This section identifies a crystal among 15 crystals that contain iodine whose effective hole mass equals 0.21 mₑ within 0.05 mₑ. Each candidate is calculated in turn with PBEsol in the unnamed plane-wave code.

We list the minimum direct gap of all candidates, taken from earlier calculations, in the table below.

```
candidate      structure  minimum direct gap (eV)
Cs2Pb2IBr2Cl3       Pmm2                     1.52
Cs2GePbI6          Fm-3m                     0.75
Ag2HIO              Pnma                     1.39
RbPbI2Br          P4/mmm                     1.18
ScI3O9              P6_3                     3.38
LaSc2S4I          P4/mmm                     0.69
SrCaPI              Pmm2                     1.09
SnPI                  Cm                     0.51
Cd2As3I             C2/c                     1.08
Cs2Pb2I3Br3         Pmmm                     1.11
CsAg2I3             Cmcm                     2.22
BaScIO2             Cmcm                     2.95
CsRbPb2I6         Pmn2_1                     2.39
Cs2LiSbI6          Fm-3m                     2.13
Cs5RbI6            P-3m1                     3.88
```

In earlier results for crystals that contain iodine, crystals with a larger minimum direct gap mostly show a larger effective hole mass. The search relies on this trend.

BaScIO2 comes first, with a calculated effective hole mass of 0.69 mₑ.

The value exceeds the target. We therefore choose CsRbPb2I6, whose minimum direct gap is smaller at 2.39 eV, and obtain 0.76 mₑ.

CsRbPb2I6 departs from the expected trend and moves the value away from the target. Other factors than the minimum direct gap play a role, and the search continues. A smaller minimum direct gap should lower the result, so we calculate Cs2Pb2IBr2Cl3, with 1.52 eV, and find 0.20 mₑ.

This crystal is therefore the one we look for, and the search ends.